**CdSnO3 (C2/m): density as a function of biaxial strain in the (100) plane**

Calculations with MACE-MPA-0, performed in MACE 0.3.16, were used to establish at which biaxial strain in the (100) plane the density of CdSnO3 (C2/m) came to 6.76 g/cm³ within a tolerance of 0.01 g/cm³. Only the settings -2.4, -1.6, -0.8 and 0 % were accessible to the calculations.

Starting at -1.6 %, the calculation gave a value of 6.71 g/cm³. The current value was too low, and because stretching a crystal usually lowers its density, the search turned to the side this implied. At -2.4 % the result was 6.76 g/cm³. This value satisfied the tolerance set for the target, and the search finished after two runs in total.